We want a crystal with a bulk modulus of 113.69 GPa, to within 8.00 GPa, from a list of 12 crystals of space group R-3m. The calculations, with SevenNet-l3i5 in SevenNet 0.13.0, go one candidate at a time. Earlier calculations already provide the mean nearest-neighbour distance of each candidate, as listed below.

| candidate | mean nearest-neighbour distance (Å) |
|---|---|
| MgZn3Si4N8 | 2.0005 |
| La2HC | 2.6724 |
| Mn2Ni4AuSi | 2.4110 |
| Zr2HfTi2N5 | 2.2127 |
| Pd3Bi2Te2 | 2.7883 |
| Sn2CO | 2.4363 |
| CoPtSi4 | 2.3123 |
| Hf4TiN5 | 2.2367 |
| LuTeF | 2.6662 |
| Hf8C5 | 2.2727 |
| LiAu3O2 | 1.9422 |
| Nb5C2N3 | 2.2092 |

For crystals of space group R-3m, earlier results suggest a useful rule: where the mean nearest-neighbour distance is larger, the bulk modulus is mostly lower. This helps decide which candidate to try. The first candidate is MgZn3Si4N8, whose bulk modulus comes out at 246.38 GPa. This is too high, so the next candidate should have a larger mean nearest-neighbour distance: Sn2CO, with 2.4363 Å. It gives 110.71 GPa. That result lies within the tolerance, which makes this crystal the one being sought. The search ends after two runs.